Using FLEUR MaX-R8.1 with PBE, we change the biaxial strain in the (0001) plane for GaN (wurtzite) until its minimum direct gap lies within 0.03 eV of 1.16 eV. Calculations are limited to the settings 0, +1.5, +3 and +4.5 %.

Starting point: 0 %, giving 1.72 eV.

The first run used an end setting of the range and its result was too high, so only settings on one side remain. The next is +1.5 %, which gives 1.55 eV.

The linear estimate from the last two runs is about +4.9 %, so the next run is at +4.5 %, the closest available setting: 1.15 eV.

That meets the target 1.16 eV within the tolerance. Search complete after three runs.